# Screening crystals that contain nitrogen by minimum direct gap

The question is which of 12 crystals that contain nitrogen reaches a minimum direct gap of 2.21 eV, to within 0.10 eV. Each candidate is calculated separately with r2SCAN0, using VASP 6.6.1. The crystal structures were relaxed beforehand with a different method, r2SCAN. For every candidate, the mean atomic mass is already known. It is listed in the table below.

| candidate | structure | mean atomic mass (u) |
|---|---|---|
| LaN | P6_3/mmc | 76.5 |
| YAlBN3 | P3m1 | 28.1 |
| GaBPN | Pmc2_1 | 31.4 |
| Si2N2O | Cmc2_1 | 20.0 |
| YN | P6_3/mmc | 51.5 |
| ScAlGa2N4 | Pm | 33.4 |
| AlB2PN2 | P3m1 | 17.9 |
| GaIn4N5 | I-4 | 59.9 |
| Al6C3N2 | R-3m | 20.5 |
| ScInN2 | P4/mmm | 46.9 |
| AlB2N3 | Imm2 | 15.1 |
| Y3InN4 | R-3m | 54.7 |

Among crystals that contain nitrogen, a higher mean atomic mass mostly goes with a smaller minimum direct gap, as earlier results show. We use this to choose among the candidates.

Candidate 1 is ScInN2, with a calculated minimum direct gap of 2.99 eV. The result is above the target. The next choice is a crystal with a higher mean atomic mass: Y3InN4, at 54.7 u. It gives 3.49 eV. For Y3InN4, the value went the wrong way, contrary to the rule of thumb. This shows that the mean atomic mass is not the only factor. We continue. To lower the result, we choose a higher mean atomic mass. The candidate LaN (76.5 u) gives 2.14 eV. No further crystals need to be checked, because this result is within the tolerance. This crystal is the one that was looked for.